Finding the share of Si replaced by Ge that gives RuSi (P2_13) the wanted density

Goal: find the share of Si replaced by Ge at which the density of RuSi (P2_13) reaches 9.872 g/cm³, within 0.090 g/cm³. Calculations with r2SCAN in the unnamed plane-wave code answer this. Possible settings: 0, 25, 50, 87.5 and 100 % only.

Starting at 25 %: 8.731 g/cm³. The result lies below the target, so a second run at 0 % is needed to find the direction. It gives 8.238 g/cm³. Drawing a straight line through the last two results puts the target near 83 %. Next run at 87.5 %, the nearest available, gives 9.874 g/cm³. The search ends with this run, as the result lies within the tolerance.

Runs described so far, listed in the order made:

| share replaced (%) | density (g/cm³) |
|---|---|
| 25 | 8.731 |
| 0 | 8.238 |
| 87.5 | 9.874 |